The task is to find a formation energy of -0.93 eV/atom, within 0.04 eV/atom, among 12 crystals that contain sulfur. Candidates are calculated one at a time using rev-vdW-DF2 in CP2K 2026.2.

We start from the mean atomic mass of each candidate, already available and shown below.

```
candidate           mean atomic mass (u)
MoSnSe2S2 (P3m1)                      73
ZnCd4HgS6 (Pm)                        76
HfTaSnS6 (P3m1)                       75
ZrSn2S6 (P-3m1)                       58
SnSeS (C2/m)                          77
NbSnSe2S2 (P3m1)                      72
ReTeS (P-6m2)                        115
Cd2HgS3 (Cmc2_1)                      87
Pd2Se3S (P2_1)                        80
ReSeS (P6_3mc)                        99
HfPtS4 (P2/m)                         84
Zr4HfSn3S16 (C2/m)                    59
```

In earlier results for crystals that contain sulfur, the mean atomic mass and the formation energy mostly rose together, with a higher mean atomic mass matching a higher formation energy. This informs which candidate comes next.

First, MoSnSe2S2: the result is -0.36 eV/atom. Since the value is above the target, we turn to ZrSn2S6, with a lower mean atomic mass of 58 u. It returns -0.91 eV/atom. With this, the crystal that was looked for is found.